The question here is which of 14 crystals that contain zinc has a net spin moment per atom of 0.313 μB, within 0.070 μB. The net spin moment per atom is calculated one candidate at a time with PBE in VASP. Previous calculations have established the mean nearest-neighbour distance of each candidate. These values are collected here.

| candidate | structure | mean nearest-neighbour distance (Å) |
|---|---|---|
| ZnIn4CuO8 | F-43m | 2.099 |
| ZnRePb2O6 | Fm-3m | 2.134 |
| MnZn5Te4Se2 | Cm | 2.562 |
| K4MnZnTe4 | I222 | 3.066 |
| EuZnS2 | R-3m | 2.701 |
| CeYZn2Cu2P4 | Pc | 2.483 |
| MnZnTeSe | P3m1 | 2.762 |
| DyZn | CsCl type | 3.130 |
| ZnNiC2O6 | R-3 | 1.462 |
| ErZn5 | P6/mmm | 2.698 |
| Mn2ZnFeC | P4/mmm | 2.067 |
| TiMnZn2O6 | P4/mmm | 2.004 |
| Ce2Zn17 | R-3m | 2.655 |
| Zn2FeSi | Heusler | 2.623 |

In earlier results for crystals that contain zinc, crystals with a larger mean nearest-neighbour distance were mostly found to have a larger net spin moment per atom. This is taken into account when selecting the next candidate.

The search begins with EuZnS2. Its calculated net spin moment per atom is 1.750 μB.

Since the value is too high, the next candidate is Mn2ZnFeC, with a smaller mean nearest-neighbour distance of 2.067 Å. Its result is 1.211 μB.

The result lies above the target. We therefore move to a smaller mean nearest-neighbour distance and calculate ZnNiC2O6 (1.462 Å), which yields 0.200 μB.

That is below the target, so we choose TiMnZn2O6, whose mean nearest-neighbour distance of 2.004 Å is larger. It gives 0.307 μB.

The search is complete after four runs, with this crystal as the result.